### Locating a wanted mean nearest-neighbour distance among crystals of space group Imm2

Which of 13 crystals of space group Imm2 reaches a mean nearest-neighbour distance of 2.569 Å, within 0.040 Å? To answer this, the mean nearest-neighbour distance is calculated with PBE+D3(BJ) in SIESTA 5.4.2, one candidate after another. The mean atomic mass of each candidate is already known and is listed in the table below.

```
candidate    mean atomic mass (u)
B3PN2                          15
AlGa2In2Sb5                   100
Zn7Se6S                        69
Hg7Se6S                       136
Mg2SnH2O5                      25
Al3SbP2                        44
Mg6SiGeSn                      41
AlB3N4                         14
MgZnCd2Se4                     79
Li2Bi2SO3                      64
Cd7Se6S                        92
Al2Ga2InSb5                    92
Mg4H5F3                        13
```

For crystals of space group Imm2, earlier results indicate that a higher mean atomic mass mostly comes with a larger mean nearest-neighbour distance. This relation is used to direct the search.

The first candidate is Cd7Se6S, and its mean nearest-neighbour distance is calculated to be 2.621 Å. With the value too high, the next choice is MgZnCd2Se4, which has a lower mean atomic mass of 79 u and gives 2.559 Å. This crystal is therefore the one that was sought, and the search ends here.